Target: a formation energy of −0.296 eV/atom, within 0.070 eV/atom, among 13 crystals that contain manganese. Each candidate is calculated separately with PBEsol in VASP.

The table lists the mean nearest-neighbour distance of each candidate, known from previous calculations.

| candidate | mean nearest-neighbour distance (Å) |
|---|---|
| SrMnSeO6 (P312) | 1.90 |
| MnSi (CsCl type) | 2.40 |
| Y2Mn2AlSb (Amm2) | 2.74 |
| MnGa2Fe (P4/mmm) | 2.58 |
| MnIn2F4 (I4/mmm) | 2.23 |
| Mn2Ni3Pd2Pt (Pmm2) | 2.56 |
| Y2Mn2Se7 (Fd-3m) | 2.53 |
| MnReS4 (P2/m) | 2.25 |
| TaMnAl10 (P312) | 2.69 |
| MnSeO4 (Cmcm) | 1.74 |
| Sr3HfMn2O9 (P4/mmm) | 2.07 |
| CaMn2AsP (I4mm) | 2.42 |
| Mn3SnN (Pm-3m) | 2.07 |

Earlier results for crystals that contain manganese show that those with a larger mean nearest-neighbour distance mostly have a higher formation energy as well. That guides which candidate to try. Candidate 1 is Y2Mn2Se7, with a formation energy of −0.994 eV/atom. That's too low, so next is a crystal with a larger mean nearest-neighbour distance: Y2Mn2AlSb, at 2.74 Å. It gives −0.290 eV/atom. So this crystal is the one, and no further candidates need checking.